For SiO2 (P3_121), the aim was to find the biaxial strain in the (0001) plane at which the volume per atom reaches 12.600 Å³, to within 0.030 Å³. The calculations were made with Vashishta in LAMMPS. Please keep in mind that the runs are restricted to -3, -2, -1 and 0 %.

The calculation at -1 %, the first of the series, gave 12.402 Å³.

It is known that stretching a crystal usually gives it more volume. As the value was too low, the next run used 0 %, and the result was 12.581 Å³. As this is within the tolerance, no further runs were needed. The search took two runs in total.